### Finding the pressure that gives Al3Ga2InN6 (Cm) the wanted mean nearest-neighbour distance

The task is to find out at which pressure the mean nearest-neighbour distance of Al3Ga2InN6 (Cm) equals 1.885 Å, within 0.002 Å, using calculations with PBE in VASP. The available settings are 0, 4, 8 and 16 GPa, and runs can only be done at these values.

For a start, we try 0 GPa, which gives 1.932 Å. Our result is too high, so we need to move the setting. We know that pressure usually brings the atoms closer together. That points us to 4 GPa, which gives 1.919 Å.

If we draw a straight line through the last two results, it hits the target at about 14.5 GPa. We run the nearest available setting, 16 GPa, and get 1.885 Å. We have hit the target of 1.885 Å closely enough, so no more runs are needed. In total the search took three runs.

Below you will find all of the runs above, listed in the order in which they were done.

```
pressure (GPa)	mean nearest-neighbour distance (Å)
0	1.932
4	1.919
16	1.885
```